The task: find the pressure at which Mo (bcc) has a mean nearest-neighbour distance of 2.691 Å, give or take 0.002 Å. Each trial is a PET-OMAD-S calculation run in UPET. For this exercise, a calculation can be done at 0, 2.5, 5 and 7.5 GPa, but not in between or beyond these values.

We start at 0 GPa. The result is 2.711 Å. So far the result is too high. Here it helps that pressure usually brings the atoms closer together. Following that, we move to 5 GPa, which gives 2.694 Å. Since the last change went the right way but not far enough, the next setting is 7.5 GPa. It gives 2.686 Å. The target of 2.691 Å lies between the results for 5 GPa and 7.5 GPa, which are neighbours among the available settings, but neither result is within the tolerance. The closest is 5 GPa, with 2.694 Å. A straight line between the two results would reach the target at about 5.9 GPa.

Here is the complete list of runs, in the order in which they were done.

| pressure (GPa) | mean nearest-neighbour distance (Å) |
|---|---|
| 0 | 2.711 |
| 5 | 2.694 |
| 7.5 | 2.686 |